The search covers 13 crystals that contain manganese, with the goal of a transverse speed of sound of 2.75 km/s within 0.06 km/s. One candidate at a time is calculated with SevenNet-0, run in SevenNet 0.13.0.

Earlier calculations provide the mean nearest-neighbour distance for every candidate. These values are collected in the following table.

| candidate | structure | mean nearest-neighbour distance (Å) |
|---|---|---|
| MnFeNiPt | P2/m | 2.56 |
| MnZn | CsCl type | 2.61 |
| TaMnAlCo | F-43m | 2.59 |
| Ti2MnSnO6 | R3 | 1.98 |
| MnFe2CoB2 | Cm | 2.09 |
| MnCoO3 | R-3 | 1.94 |
| Mn2SiGe | P2_1 | 2.34 |
| MnIr | P4/mmm | 2.63 |
| Mn2Co3Ni3 | P4mm | 2.49 |
| MnFe2Ni | P3m1 | 2.44 |
| HfTi3Mn4 | Fmmm | 2.59 |
| MnFe3Ni12 | P4/mmm | 2.50 |
| Mn3TeS2 | P3m1 | 2.49 |

The search is guided by a trend seen in earlier results for crystals that contain manganese, where a larger mean nearest-neighbour distance mostly comes with a lower transverse speed of sound. The first calculation, for MnFeNiPt, yields a transverse speed of sound of 2.29 km/s. The result lies below the target, so the next choice is Mn2SiGe, with a smaller mean nearest-neighbour distance of 2.34 Å. This gives 2.72 km/s. Its result matches the target of 2.75 km/s within the tolerance, so the search stops after two runs with this crystal.